### The Fermi velocity of AlWMo (Imm2) as a function of pressure

The study seeks the pressure at which AlWMo (Imm2) has a Fermi velocity of 5.13 ×10⁵ m/s, within 0.02 ×10⁵ m/s. We run PBE in CP2K 2026.2 to find it. Runs are available at 0, 4, 8 and 16 GPa and at no other setting.

Our first run uses 0 GPa and returns 4.94 ×10⁵ m/s. With the first run at an end setting already too low, the search continues in the one direction left open. It tries 4 GPa and obtains 5.02 ×10⁵ m/s. The last two runs define a straight line that hits the target at about 9.5 GPa. We calculate at the nearest available setting, 8 GPa, which gives 5.08 ×10⁵ m/s. The last step goes the right way but not far enough, so we continue to 16 GPa. It gives 5.20 ×10⁵ m/s. The search ends without a suitable setting. The target of 5.13 ×10⁵ m/s lies between the results for 8 GPa and 16 GPa, which are neighbours, but neither falls within the tolerance. The closest is 8 GPa, with 5.08 ×10⁵ m/s, and a straight line between the two results reaches the target at about 11.3 GPa.